From 9 crystals of space group P4/nmm, a crystal is to be identified whose effective hole mass is 0.517 mₑ, within 0.040 mₑ. The effective hole mass is obtained one candidate at a time from PBE calculations in VASP. Earlier calculations provide the minimum direct gap for every candidate, as shown below.

```
candidate  minimum direct gap (eV)
BaBrF                        4.863
LaBeSbO                      0.504
BiHS                         1.412
ScInN2                       0.629
LaZnPO                       0.639
LiMgP                        1.774
LiBeBi                       0.477
LaCuSO                       1.687
PbClF                        3.463
```

Since earlier results for crystals of space group P4/nmm show that a larger minimum direct gap mostly accompanies a larger effective hole mass, this relation serves as a guide in choosing among the candidates.

The first crystal calculated is LaCuSO, with a result of 0.815 mₑ.

As the value exceeds the target, the next candidate should have a smaller minimum direct gap. This is LaZnPO, at 0.639 eV, which gives 0.418 mₑ.

As the value falls short of the target, the next candidate should have a larger minimum direct gap. This is BiHS, at 1.412 eV, which gives 0.491 mₑ.

The result matches the target of 0.517 mₑ within the tolerance, so this crystal is the one looked for, found after three runs.